The task is to find out at which biaxial strain in the (0001) plane the mean nearest-neighbour distance of Ge2TeS (R3m) equals 2.7051 Å, within 0.0020 Å, using calculations with optB86b-vdW in VASP. For this question, the runs are limited to -1.5, -0.75, 0, +0.75 and +1.5 %. Other settings cannot be computed here.

Our first run is at 0 %. It gives 2.7302 Å.

So far the value is too high. Here some physics helps: stretching a crystal usually moves its atoms apart. Following that, we try -1.5 % and get 2.7064 Å.

This result is within the tolerance, and we are done after two runs.